**Picking a crystal with a set band gap from crystals that contain aluminium**

Which of 10 crystals that contain aluminium has a band gap of 1.10 eV, within 0.10 eV? The band gap is calculated for one candidate at a time, with PBE in SIESTA.

The formation energy of each candidate is known from earlier calculations and is listed below.

```
candidate	structure	formation energy (eV/atom)
YAl2InN4	Pm	-1.12
Zr4AlC3	P6_3/mmc	-0.86
Cs2AlInBr2Cl4	I4/mmm	-1.82
KAlAgF5	Pmmm	-2.82
CaHfAl2O6	R32	-3.19
MgAl	WC type	0.03
Mg5Al	P2/m	0.01
ScAlGaIn3N6	Cm	-0.60
Lu2ScAl9	P-3m1	-0.43
BaHfAl2O6	P4/mmm	-2.88
```

For crystals that contain aluminium, earlier results suggest that the formation energy and the band gap tend to move in opposite directions. Candidates with a higher formation energy are therefore expected to have a smaller band gap. We start with BaHfAl2O6, which gives 2.03 eV. This is too high, so a crystal with a higher formation energy is tried next: Cs2AlInBr2Cl4, whose formation energy is -1.82 eV/atom. It gives 2.41 eV. The rule of thumb did not hold for Cs2AlInBr2Cl4, whose result lies further from the target. The formation energy alone does not decide the outcome, and the search continues. To bring the value down, the search moves to a higher formation energy. With -0.60 eV/atom, ScAlGaIn3N6 is chosen, and it gives 0.93 eV. A linear estimate based on the last two results points to a formation energy of about -0.74 eV/atom, and Zr4AlC3, the nearest remaining candidate at -0.86 eV/atom, yields 0.00 eV. For Zr4AlC3, the result moved away from the target. This shows that the formation energy is not the whole story. The search goes on from here. To bring the value up, the search moves to a lower formation energy. With -1.12 eV/atom, YAl2InN4 is chosen, and it gives 1.12 eV. After five runs, the answer is YAl2InN4, whose value of 1.12 eV agrees with the target of 1.10 eV.